# Debye temperature across crystals of space group P-6m2: finding a suitable candidate

This search covers 10 crystals of space group P-6m2. The goal is a Debye temperature of 283 K within 10 K, and candidates are calculated one after another using PBEsol in VASP. Earlier calculations give the following values of mean nearest-neighbour distance for the candidates:

| candidate | mean nearest-neighbour distance (Å) |
|---|---|
| AlWC2 | 2.02 |
| CsZnSb | 3.06 |
| LuY2ScO6 | 2.13 |
| Ta2W3C5 | 2.20 |
| Y2ScAlO6 | 2.01 |
| NiPtRu2 | 2.56 |
| InNi3Bi | 2.51 |
| CsZnP | 2.80 |
| Nb2WCN2 | 2.18 |
| Al2SbAs | 2.69 |

Among crystals of space group P-6m2, a larger mean nearest-neighbour distance has mostly gone with a lower Debye temperature in earlier results, and this guides which candidate to try next.

We start with Nb2WCN2. It gives 663 K. Since the value is too high, the next choice is CsZnSb, whose mean nearest-neighbour distance of 3.06 Å is larger. It yields 187 K. A straight line through the last two results suggests a mean nearest-neighbour distance near 2.88 Å. CsZnP, at 2.80 Å, is the nearest remaining candidate and yields 255 K. The last two results, joined by a straight line, indicate a mean nearest-neighbour distance of about 2.69 Å. The next candidate is therefore Al2SbAs, whose mean nearest-neighbour distance of 2.69 Å is closest, and the calculation gives 287 K. That result is within the tolerance, so this crystal is the one sought.